## Selection among crystals of four elements by effective hole mass

The aim is to identify, among 11 crystals of four elements, a crystal whose effective hole mass is 0.127 mₑ within 0.007 mₑ. Candidates are calculated sequentially with r2SCAN+D3(BJ), using GPAW 26.7.0. The crystal structures had been relaxed beforehand with PBEsol. The table below lists the minimum direct gap of each candidate, taken from earlier calculations.

<table>
<tr><th>candidate</th><th>structure</th><th>minimum direct gap (eV)</th></tr>
<tr><td>GaBSbP</td><td>P3m1</td><td>1.20</td></tr>
<tr><td>CdHgSeS</td><td>P3m1</td><td>0.32</td></tr>
<tr><td>AlGa3Sb2P2</td><td>Pmm2</td><td>0.63</td></tr>
<tr><td>CdPbSeS</td><td>R3m</td><td>1.28</td></tr>
<tr><td>AlBAsN</td><td>R3m</td><td>1.03</td></tr>
<tr><td>Ga2InAsP2</td><td>P3m1</td><td>1.08</td></tr>
<tr><td>Al2Ga2SbAs3</td><td>Amm2</td><td>0.75</td></tr>
<tr><td>InBAsP</td><td>Pmn2_1</td><td>0.43</td></tr>
<tr><td>AlGa7As5P3</td><td>Cm</td><td>1.47</td></tr>
<tr><td>AlGa3Sb2As2</td><td>Pmm2</td><td>0.53</td></tr>
<tr><td>AlGaInAs3</td><td>P3m1</td><td>0.65</td></tr>
</table>

For crystals of four elements, earlier results indicate that the effective hole mass is mostly larger where the minimum direct gap is larger. This trend is used to select the next candidate. The first calculation, for Ga2InAsP2, gives 0.179 mₑ. With the value too high, the next choice is Al2Ga2SbAs3, whose minimum direct gap of 0.75 eV is smaller. The calculation gives 0.181 mₑ. The result for Al2Ga2SbAs3 moved away from the target, contrary to the rule of thumb, so the minimum direct gap alone does not determine the outcome. The search continues. As the result lies above the target, AlGa3Sb2P2 is chosen next for its smaller minimum direct gap of 0.63 eV. It yields 0.164 mₑ. A straight line through the last two results places the target at a minimum direct gap of about 0.37 eV. Of the remaining candidates, CdHgSeS comes closest, at 0.32 eV, and gives 0.126 mₑ. CdHgSeS meets the target with 0.126 mₑ, after four runs.